We determine at what pressure the volume per atom of MgCdSn2O6 (R3) comes to 12.06 Å³ within a tolerance of 0.04 Å³. The calculations are carried out with PBE in VASP 6.6.1. Runs are available at 0, 3, 6 and 9 GPa and at no other setting.

The search opens with a run at 0 GPa, which gives 12.58 Å³. As the current result is too high and pressure lowers the volume per atom, the search continues on the side this indicates, with 3 GPa. That run gives 12.30 Å³. A linear estimate based on the two latest runs puts the target near 5.6 GPa. Running at 6 GPa, the nearest available setting, we obtain 12.06 Å³. The result therefore agrees with the target of 12.06 Å³ within the tolerance, and no further runs are needed.